Which of 12 crystals of space group Pm that contain nitrogen has a band gap of 0.90 eV, within 0.08 eV? The band gap is calculated with PBE in VASP, one candidate at a time.

Known values of the mean nearest-neighbour distance, from earlier calculations, are listed for each candidate below.

| candidate | mean nearest-neighbour distance (Å) |
|---|---|
| Ga2In2AsN3 | 2.0794 |
| HfSi3GeSnN8 | 1.8090 |
| Li2H2NCl | 1.6190 |
| Si4GePbN8 | 1.7798 |
| ScIn2BN4 | 1.8630 |
| Sn2CN4 | 1.7782 |
| Pb3P2N2 | 2.3412 |
| K2PH4N | 1.6317 |
| GaInN2 | 2.0269 |
| HfSiGeSn3N8 | 1.9117 |
| AlGaSbN | 2.1421 |
| AlIn2BN4 | 1.8001 |

For crystals of space group Pm that contain nitrogen, earlier results show that the band gap is mostly smaller where the mean nearest-neighbour distance is larger. This helps in choosing which candidate to try.

First comes K2PH4N, with a band gap of 2.07 eV.

The value lies above the target, so the next candidate needs a larger mean nearest-neighbour distance. HfSiGeSn3N8, with 1.9117 Å, gives 0.95 eV.

That settles it: this is the crystal that was looked for.